To find at which share of In replaced by Al the mean nearest-neighbour distance of InAs (zinc blende) comes to 2.64 Å, within 0.01 Å, we ran calculations with PBEsol in Quantum ESPRESSO. The available settings are limited to 0, 25, 50, 75 and 100 %, and no runs are possible between or beyond them.

A first run at 50 % gives 2.51 Å. That is below the target, but one point does not tell which way to go. A run at 0 % gives 2.64 Å. With this result inside the tolerance, the search for 2.64 Å is complete after two runs.